# Finding the strain along [0001] under uniaxial stress that gives Cd6TeSe5 (R3) the required volume per atom

The question is at which strain along [0001] under uniaxial stress the volume per atom of Cd6TeSe5 (R3) reaches 28.24 Å³, within 0.02 Å³. We answer it with LDA calculations in VASP. Keep in mind that the calculations are available at -2, -1, 0, +1 and +2 % and at no other settings.

Starting at -1 %, we obtain 28.13 Å³.

At this point the result is too low. It is known that stretching a crystal usually gives it more volume. Following that, the next run uses +1 %, and the value there is 28.33 Å³.

The last two runs suggest, by a straight line, a setting of about +0.1 %. At 0 %, the closest available, the result is 28.23 Å³.

This is acceptably close to the target of 28.24 Å³, so the search is complete.